Goal: among 12 sheets that contain lead, find one with an electron affinity of 3.02 eV within 0.09 eV. The electron affinity is computed with rev-vdW-DF2 in Quantum ESPRESSO 7.5 for one candidate after another. The candidates and their band gaps, taken from earlier calculations, are listed below.

```
candidate,form,band gap (eV)
PbIF,single layer,2.3
PbSeO3,2 layers,3.2
PbBi2Se4,single layer,1.0
PbPTe3,single layer,1.0
PbBi2Te4,"parallel, Te over Te",0.9
PbBrF,2 layers,2.7
PbC2O4,single layer,3.0
Pb3SO6,2 layers,2.9
CdPb3O4,2 layers,1.3
SnPbCl2O2,2 layers,2.1
HgPbTe2,single layer,0.5
AgPb4ClO4,2 layers,2.6
```

Earlier results for sheets that contain lead show that those with a larger band gap mostly have a smaller electron affinity. This relation guides the choice among the candidates.

I began with Pb3SO6. Its electron affinity comes out as 3.83 eV.

That is too high, so the next candidate should have a larger band gap. I chose PbSeO3, whose band gap is 3.2 eV. It gives 2.93 eV.

This is the crystal I was looking for, so the search ends here.